The task is to find which of 13 crystals that contain tungsten has a mean nearest-neighbour distance of 2.625 Å, to within 0.030 Å. The mean nearest-neighbour distance is calculated for one candidate at a time with PET-OMAD-S in UPET 0.3.1.

The candidates and their known mean atomic masses are listed below.

```
candidate,structure,mean atomic mass (u)
MgZnW2O6,R3,55.34
HfTi2W3N6,P3m1,75.82
HfW3Si4,Pmm2,105.29
Hf3WO8,P-4m2,70.61
TaW3Si8,C2/m,79.76
ZrWSi2Ge2,Amm2,79.42
TaW5CN5,P3m1,98.52
ZrTaW2N4,R-3m,86.99
TaW3,Pm-3n,183.12
WMo,Ama2,139.90
CrW2O9,P-3m1,46.97
La2WO6,Ccce,61.96
Ta2WC3,C2/m,96.96
```

In crystals that contain tungsten, earlier calculations show the mean nearest-neighbour distance tending to be larger when the mean atomic mass is higher. Candidates are chosen with this in mind. CrW2O9 was calculated first and gives 1.843 Å. The value falls short of the target. We therefore moved to WMo, whose mean atomic mass is higher at 139.90 u, and obtained 2.575 Å. Next comes TaW3, chosen for its higher mean atomic mass of 183.12 u because the last result was too low, and it yields 2.618 Å. That matches the target of 2.625 Å, so this is the crystal being looked for.